## A target Fermi velocity among crystals of two elements

This section searches 15 crystals of two elements for a Fermi velocity of 7.0 ×10⁵ m/s within 0.2 ×10⁵ m/s. Each candidate is calculated in turn with PBEsol in VASP. We use crystal structures that were relaxed beforehand with LDA. The mean atomic mass of each candidate is already known and appears in the following table.

| candidate | structure | mean atomic mass (u) |
|---|---|---|
| AlW | Cmme | 105.41 |
| AgW | Cmme | 145.86 |
| GeSn | NiAs type | 95.67 |
| MnNi | R-3m | 56.82 |
| NiCu | P4/mmm | 61.12 |
| TiS | NiAs type | 39.96 |
| Al2Ru | antifluorite | 51.68 |
| TaW3 | Fm-3m | 183.12 |
| IrW | P4/nmm | 188.03 |
| TiMo | Cmmm | 71.91 |
| CrP | NiAs type | 41.48 |
| TaW | Cmmm | 182.39 |
| ReW2 | Fmmm | 184.63 |
| NiCu | R-3m | 61.12 |
| VMn | CsCl type | 52.94 |

Among crystals of two elements, a higher mean atomic mass mostly goes with a higher Fermi velocity, according to earlier results. The search uses this to pick the next candidate.

The search starts at MnNi, whose Fermi velocity is 2.9 ×10⁵ m/s. To bring the result up, we take a crystal with a higher mean atomic mass, namely TaW at 182.39 u. Its result is 7.0 ×10⁵ m/s. This crystal is the one the search looks for, so it ends here.